Density of Nb3Ga3N8 (Pm) and the biaxial strain in the (100) plane required for a given value

At what biaxial strain in the (100) plane does the density of Nb3Ga3N8 (Pm) reach 5.04 g/cm³, within 0.01 g/cm³? Calculations with PET-MAD-S 1.6 in UPET are used to answer this. Runs can be performed only at -2, -1, 0, +1 and +2 %.

The search begins at 0 %, which gives 5.12 g/cm³. The last value was too high, and stretching a crystal usually lowers its density. Accordingly, +2 % is tried next and yields 5.01 g/cm³. Drawing a straight line through the two latest results gives roughly +1.5 %. The run is made at +1 %, the nearest available, and returns 5.06 g/cm³. No available setting meets the target. Settings +1 % and +2 % are adjacent and bracket 5.04 g/cm³, yet both miss it by more than the tolerance. The nearer result, 5.06 g/cm³, comes from +1 %, and a straight line between the two results crosses the target at roughly +1.4 %.